Target: a volume per atom of 10.61 Å³ for Hf3TiN4 (Pm-3m), within 0.04 Å³, to be reached by adjusting the biaxial strain in the (001) plane. Runs use PET-OMAD-S in UPET. We can run at -1.5, 0, +1.5 and +3 %, nothing in between.

Starting at +1.5 %: 11.19 Å³.

Next run: 0 %, chosen because the value is too high and stretching a crystal usually gives it more volume. It gives 10.90 Å³.

The last two runs give a linear estimate of about −1.5 %. Nearest available: −1.5 %, with 10.63 Å³.

The search ends with this run, as the result lies within the tolerance.